To find the biaxial strain in the (001) plane at which Co2Pt4Ge3 (Amm2) has a volume per atom of 14.50 Å³ (within 0.01 Å³), I did a series of MACE-MPA-0 runs with MACE. Bear in mind that the only settings available for runs are -1, -0.5, 0, +0.5 and +1 %.

At 0 %, the starting point, the result was 14.45 Å³. Because stretching a crystal usually gives it more volume, a value that is too low tells you which side of the range to search. I therefore went to +1 % and got 14.55 Å³. Fitting a straight line to the last two runs points to about +0.50 %. The run at +0.5 %, as close to that as the settings allow, gave 14.50 Å³. That falls within the tolerance, so no further runs were needed.

I've listed every run below in the order it was carried out.

```
strain (%)  volume per atom (Å³)
0                          14.45
1                          14.55
0.5                        14.50
```